Here the search runs over crystals, not settings: 16 crystals that contain silicon, each calculated in turn with r2SCAN in the unnamed code, until one has a transverse speed of sound of 2.9 km/s within 0.1 km/s. The mean atomic mass of every candidate is already known:

```
candidate	structure	mean atomic mass (u)
Nb4Si2CN	P-3m1	56.73
ZnFe2Co4Si	P4/nmm	55.11
SiGe	wurtzite	50.36
SiSn	P2_1	73.40
HfZn2SiO6	R3	43.33
SiSn	NiAs type	73.40
PtSi2	Pnnm	83.75
TaNbW2Si8	P-1	72.18
Nb2V2Si4As3P	I4mm	54.65
ZrHf3Si8	Cm	70.95
TiNb2SiC4	P3m1	38.73
Li2HgSiTe4	I-42m	94.12
SnSiO4	P-42_1m	35.13
MoSi2	I4/mmm	50.71
WMoSi4	Cmmm	65.36
Ti2V2Si4As3P	I4mm	47.14
```

We can use a trend from earlier results: in crystals that contain silicon, a higher mean atomic mass usually comes with a lower transverse speed of sound.

1. The first candidate is WMoSi4, with a transverse speed of sound of 5.0 km/s.
2. To come down, we choose Li2HgSiTe4, whose mean atomic mass is higher, at 94.12 u. Its result is 1.5 km/s.
3. From the last two results, a linear estimate gives a mean atomic mass of about 82.62 u. We take PtSi2, the nearest remaining crystal at 83.75 u, and get 3.0 km/s.

This crystal meets the target within the tolerance, and the search ends after three runs.